This search looks for the pressure at which the volume per atom of Li2WSnO6 (P4/m) hits 10.93 Å³ to within 0.03 Å³, using PBEsol as implemented in Quantum ESPRESSO. Only 0, 2.5, 5 and 10 GPa are available as settings for a run.

Starting point: 2.5 GPa, which gives 11.10 Å³. Our last value was too high, and since pressure lowers the volume per atom, we know where to look next. The run at 5 GPa gives 10.93 Å³. This is close enough to the target of 10.93 Å³, and the search stops after two runs.